Which biaxial strain in the (0001) plane gives Nd2SeO2 (P-3m1) an in-plane stress of 3.248 GPa, within 0.400 GPa? Runs with PET-OMat-S in UPET 0.3.1 settle this. The available settings are -2, -1, +1 and +2 %. Runs cannot be performed anywhere else.

A first calculation at +1 % yields 1.749 GPa. The current result is too low. Given that more stretching needs more tensile stress, +2 % is the sensible next choice, and it yields 3.289 GPa.

This falls within the tolerance, which ends the search. Exactly 3.248 GPa corresponds, by interpolation, to about +1.97 %.